The question is which pressure brings the band gap of Y2GaInO6 (P-6m2) to 3.813 eV, within 0.010 eV. It is answered with HSEsol in the unnamed code. Before these calculations, all structures had been relaxed with PBEsol. Values are available at 0, 2, 4 and 8 GPa. Other settings have no entries.

At 2 GPa, the first run gives 3.882 eV. Too high. A single run gives no direction, so we try 8 GPa. The result is 4.066 eV.

By a straight line through the last two points, the target lies at about −0.3 GPa. Nearest setting: 0 GPa. Result: 3.814 eV. That is within the tolerance. In total the search took three runs.